The question is at which biaxial strain in the (001) plane the volume per atom of Si3Ge3N8 (Pm) comes to 11.687 Å³ to within 0.010 Å³. It is answered by calculations with PBE in VASP 6.6.1. Only the settings -0.5, 0, +0.5 and +1 % are available for the calculations.

At 0 % the first result is 11.614 Å³. The current result is too low. It is known that stretching a crystal usually gives it more volume, so the search moves to +0.5 %, where the value is 11.688 Å³. That lies within the tolerance, and no further runs are needed.